Finding the biaxial strain in the (001) plane that gives UWB4 (Cmmm) a target density of states near the Fermi level

At what biaxial strain in the (001) plane does the density of states near the Fermi level of UWB4 (Cmmm) come to 0.85 states/eV per atom, within 0.01 states/eV per atom? To find out, we ran PBEsol calculations in VASP at several settings. Because runs can only be done at 0, +1, +2 and +3 %, the question has to be settled at one of these settings.

At 0 %, the first calculation yields 0.80 states/eV per atom.

Since the extreme setting we began with gave a value that was too low, the search could only proceed in one direction. Running +2 % next gave 0.85 states/eV per atom.

The result is within the tolerance, which completes the search after two runs.